Search over share of Zn replaced by Cd for a target density of LiZnAs (half-Heusler)

Which share of Zn replaced by Cd gives LiZnAs (half-Heusler) a density of 4.95 g/cm³ within 0.03 g/cm³? Calculations with PET-OMAD-S in UPET 0.3.1 answer this. No settings other than 0, 25, 50, 75 and 100 % can be run.

The search begins at 0 %, with a result of 4.81 g/cm³. Too low a value from the first run, made at the outermost setting, leaves one side to search. Running 50 % next yields 5.10 g/cm³. A straight line through the last two runs reaches the target at about 24 %. The nearest available setting is 25 %, which gives 4.96 g/cm³. This meets the target within the tolerance, which ends the search.